The question is which of 11 crystals that contain aluminium has an effective electron mass of 0.21 mₑ to within 0.02 mₑ. The effective electron mass is obtained candidate by candidate from PBE calculations in SIESTA. Before these calculations, the structures were relaxed with PBEsol, which is not the method used for the values themselves. The following table gives the band gap of every candidate, as found in earlier calculations.

\begin{tabular}{lrr}
\hline
candidate & structure & band gap (eV) \\
\hline
Y2ScAlGaN5 & Cm & 1.0 \\
AlTlF4 & I4/mcm & 4.2 \\
SrHfAl2O6 & P4/mmm & 2.2 \\
Al4SbAs3 & R3m & 0.7 \\
YAl4Ga3N8 & Pm & 2.4 \\
YAlGa2N4 & Pm & 1.8 \\
HfAl2PbO6 & I-42m & 2.4 \\
YSc2AlN4 & I-4m2 & 0.4 \\
YSc2Al3N6 & P2/m & 0.7 \\
LuAl2BO6 & R32 & 3.1 \\
YAlO3 & R3 & 4.1 \\
\hline
\end{tabular}

For crystals that contain aluminium, earlier results indicate that the band gap and the effective electron mass mostly rise together, with a larger band gap going with a larger effective electron mass. We let this guide the search.

YSc2Al3N6 is calculated first, and its effective electron mass is 0.27 mₑ. Since the result is above the target, we turn to a crystal with a smaller band gap, namely YSc2AlN4 (0.4 eV). It gives 0.21 mₑ. This is the crystal we were looking for, so the search ends here after two runs.